For Cd2GeSnO6 (R3), the biaxial strain in the (0001) plane is sought at which a volume per atom of 13.072 Å³ is obtained, with a tolerance of 0.020 Å³. All runs were carried out with PBE in VASP 6.6.1. Runs can be carried out at 0, +0.8, +1.6 and +2.4 % and at no other settings.

At 0 %, a value of 12.730 Å³ is obtained. It is known that stretching a crystal usually gives it more volume. With the value so far too low, +1.6 % was therefore calculated next, giving 12.957 Å³. A linear estimate from the last two runs places the target at about +2.41 %. The calculation is therefore performed at +2.4 %, the closest available setting, and yields 13.073 Å³. The result therefore agrees with the target of 13.072 Å³ within the tolerance, so no further runs were made. In total, three runs were required.